## Reaching a set band gap in ZnCdO2 (Cm) by changing the share of Zn replaced by Mg

The question is at which share of Zn replaced by Mg the band gap of ZnCdO2 (Cm) reaches 2.7 eV, within 0.1 eV. We answer it with mBJ calculations in VASP. The crystal structures were relaxed beforehand with r2SCAN, a different method from the one used here. Any run has to use one of 0, 25, 50, 75 and 100 %. Settings in between are not available.

Starting from 25 %, we obtain 1.9 eV.

That is too low. One run does not tell us which way to go, so we try 0 % next and get 1.7 eV.

That made it worse. Going the other way, to 75 %, gives 2.5 eV.

A linear estimate through the last two runs points to about 94 %. We run the nearest setting, 100 %, and obtain 2.7 eV.

This is close enough to 2.7 eV, within the tolerance. The search ends after four runs.

The table below lists every run described above, in the order they were made.

```
share replaced (%)  band gap (eV)
25                            1.9
0                             1.7
75                            2.5
100                           2.7
```